Setting biaxial strain in the (0001) plane to reach a given minimum direct gap in TiSiC2 (P3m1)

Search over biaxial strain in the (0001) plane for TiSiC2 (P3m1). Goal: minimum direct gap = 1.331 eV within 0.005 eV. Runs: PBEsol, Quantum ESPRESSO. Runs are available only at -1.5, 0, +1.5 and +3 %.

Initial setting 0 %, result 1.298 eV.

Too low. One run does not show the direction, so a second run at +3 %: 1.359 eV.

From a linear fit to the last two runs, target near +1.6 %. Closest setting +1.5 % gives 1.330 eV.

This is within the tolerance around the target of 1.331 eV, so the search ends here after three runs.

For reference, the runs in the order performed:

| strain (%) | minimum direct gap (eV) |
|---|---|
| 0 | 1.298 |
| 3 | 1.359 |
| 1.5 | 1.330 |